Picking a crystal by density from among crystals of two elements

Let's find a crystal among 11 crystals of two elements whose density is 7.522 g/cm³, within 0.300 g/cm³. We run the unnamed code with PBE on one candidate at a time. We don't have to calculate the mean atomic mass. It is already known for all candidates:

| candidate | structure | mean atomic mass (u) |
|---|---|---|
| Si3N4 | I-43d | 20 |
| Si3Ge | Cmmm | 39 |
| HfF5 | Cmmm | 46 |
| B2P3 | P3m1 | 23 |
| Ru4Sn | P4/mmm | 105 |
| AlSn | Fd-3m | 73 |
| HfB | Immm | 95 |
| Ni2Cu | antifluorite | 60 |
| Si2Ge3 | Pmmm | 55 |
| Ti4C | P4/mmm | 41 |
| Co2Ru | P-6m2 | 73 |

Among crystals of two elements, earlier results show that a higher mean atomic mass mostly comes with a higher density. This guides which candidate we try next.

First up is Co2Ru, with a density of 10.116 g/cm³.

Too high. HfF5, whose mean atomic mass is 46 u, is lower in mean atomic mass and gives 3.847 g/cm³.

Linearly, the last two results point to a mean atomic mass near 62 u. The closest candidate still open is Ni2Cu at 60 u, which gives 7.516 g/cm³.

So Ni2Cu is our crystal, with 7.516 g/cm³, close enough to 7.522 g/cm³. We needed three runs.